For MnFeP (P-62m), we search for the share of P replaced by Sb that gives a net spin moment per atom of 1.696 μB, within 0.020 μB, using r2SCAN as implemented in VASP. We compute this quantity only at 0, 33.3, 66.7 and 100 %.

Starting at 0 %, we obtain a value of 1.506 μB. Because the first run sits at an extreme setting and its value falls short of the target, every remaining candidate lies on one side. The next run uses 33.3 % and yields 1.524 μB. Since the step points in the right direction but is too small, the next run is at 100 %. It yields 1.880 μB. From a linear estimate, the target lies at about 66 %. The nearest setting we can use is 66.7 %, and it yields 1.684 μB. With this value inside the tolerance around the target of 1.696 μB, the search concludes.